Tuning the Fermi velocity of Ru (hcp) by pressure

We look for the pressure that brings the Fermi velocity of Ru (hcp) to 6.41 ×10⁵ m/s, to within 0.01 ×10⁵ m/s, calculating with PBE in CP2K. Only the settings 0, 2.5, 5 and 10 GPa were available for the calculations.

Starting with 2.5 GPa, we get 6.39 ×10⁵ m/s. The value is below the target. With only one run we cannot tell which direction helps, so we try 0 GPa as well, which gives 6.33 ×10⁵ m/s. The step went in the wrong direction. We turn around and run at 5 GPa, which gives 6.45 ×10⁵ m/s. The search ends without a match. The target of 6.41 ×10⁵ m/s falls between the results for the neighbouring settings 2.5 GPa and 5 GPa, but both miss it by more than the tolerance. Of the two, 2.5 GPa comes closest with 6.39 ×10⁵ m/s, and a straight line between them meets the target at about 3.3 GPa.